In this example we search among 12 crystals of four elements. The goal is a longitudinal speed of sound of 7.8 km/s, within 0.2 km/s. We run PET-OMAD-S calculations in UPET 0.3.1, one candidate after another.

Earlier calculations give the mean nearest-neighbour distance of each candidate. The table below lists these values.

\begin{tabular}{lrr}
\hline
candidate & structure & mean nearest-neighbour distance (Å) \\
\hline
Zr5HfC3N3 & Cm & 2.286 \\
TaNbMoP3 & P-6 & 2.481 \\
AlGa3Sb3P & Pm & 2.509 \\
CsPbBr2Cl & P4/mmm & 3.109 \\
MgAl4SnN6 & Cm & 1.915 \\
Ba3In2Cl2O5 & I4/mmm & 2.435 \\
Ga3InB2As6 & P3m1 & 2.282 \\
InCuAu2Sn & P3m1 & 2.699 \\
Mg2GeSnP4 & I-4 & 2.406 \\
InB2SbP2 & P3m1 & 2.146 \\
Si3Ge5SnPb & Cm & 2.454 \\
ScAl2BiN4 & R-3m & 2.159 \\
\hline
\end{tabular}

For crystals of four elements, a larger mean nearest-neighbour distance mostly goes with a lower longitudinal speed of sound. Earlier results show this. It helps us pick the next candidate.

The first candidate is CsPbBr2Cl. Its longitudinal speed of sound comes out as 2.6 km/s.

This result is too low. So we pick a crystal with a smaller mean nearest-neighbour distance. We choose Ga3InB2As6, whose mean nearest-neighbour distance is 2.282 Å. It gives 4.8 km/s.

This falls short of the target. Next we look for a smaller mean nearest-neighbour distance. We take MgAl4SnN6, whose mean nearest-neighbour distance is 1.915 Å. It yields 8.5 km/s.

The target is lower than this. We move to a crystal with a larger mean nearest-neighbour distance. That is InB2SbP2, at 2.146 Å. The result is 5.6 km/s.

After four runs, the search has not found the crystal it was looking for. The search rule and the results so far both point to a mean nearest-neighbour distance between 1.915 Å and 2.146 Å. We checked the remaining candidates against this range. None of them falls inside it. For comparison, the closest result was 8.5 km/s, for MgAl4SnN6.